Our task is to locate the biaxial strain in the (001) plane that brings the in-plane stress of SrHg2Si2 (Imm2) to 0.911 GPa, within 0.200 GPa, by means of SevenNet-l3i5 calculations in SevenNet. Calculations are available only at the following settings: -2.4, -1.2, +1.2 and +2.4 %.

At −2.4 %, the initial run gives −1.787 GPa. We know from physics that more stretching needs more tensile stress. With the present value too low, the appropriate next setting is −1.2 %, and the calculation there gives −0.861 GPa. Drawing a straight line through the two most recent points, we expect the target at roughly +1.1 %. The closest setting we can use is +1.2 %. It gives 0.783 GPa. The result is within the tolerance, so the target of 0.911 GPa is met and no further runs are needed.